This search looks for the biaxial strain in the (010) plane that brings the in-plane stress of AlIn2SbAs2 (Imm2) to -2.5 GPa, within 0.2 GPa, using PBE in CP2K. Possible settings: -2.4, -1.2, +1.2 and +2.4 % only.

Starting at -1.2 %: -1.2 GPa. Current result too high, and more stretching needs more tensile stress, so the search moves to -2.4 %. Result: -2.5 GPa. Target reached within the tolerance after two runs, so no further runs are needed.